Our search covers 10 crystals that contain zinc. The target is a Young's modulus of 69.04 GPa with a tolerance of 1.00 GPa. Each step is one calculation with PBE in VASP. We start from values found in earlier calculations. The following table gives the mean nearest-neighbour distance for each candidate.

```
candidate,mean nearest-neighbour distance (Å)
Zn2Hg2SeS3 (P3m1),2.447
MgZnCd2Te4 (Cm),2.762
Zn3TeSeS (P3m1),2.456
BaZnPF (P4/nmm),2.578
ZnPb (CsCl type),3.170
MgZnSnO4 (Imma),2.031
ZnSe (wurtzite),2.483
BaZnNF (P4/nmm),2.390
Zn5TeSeS3 (Imm2),2.420
ZnHgSe2 (P3m1),2.567
```

Among crystals that contain zinc, a larger mean nearest-neighbour distance has mostly gone with a lower Young's modulus in earlier results. This helps us decide which candidate to try.

We start the search with MgZnCd2Te4 and obtain 38.82 GPa.

That is too low, so next we pick a crystal with a smaller mean nearest-neighbour distance: ZnSe, at 2.483 Å. It gives 69.22 GPa.

That value is near enough to the target, and we stop here with this crystal.